For Ti7NiSi8 (Pm) I look for the biaxial strain in the (001) plane that brings the density to 4.581 g/cm³, give or take 0.010 g/cm³, using r2SCAN in VASP 6.6.1. Runs are possible at -2.4, -1.2, 0, +1.2 and +2.4 % only, so I have to work with those points.

The first setting I try is 0 %. Result: 4.446 g/cm³. Stretching a crystal usually lowers its density. With the current value too low, that points me to −1.2 %, and the run there gives 4.509 g/cm³. Drawing a straight line through the last two results, I expect the target near −2.6 %. I run the closest setting, −2.4 %, and get 4.575 g/cm³. This is close enough to 4.581 g/cm³, and the search ends.

All runs described above are listed below in the order I made them.

```
strain (%)  density (g/cm³)
0                     4.446
−1.2                  4.509
−2.4                  4.575
```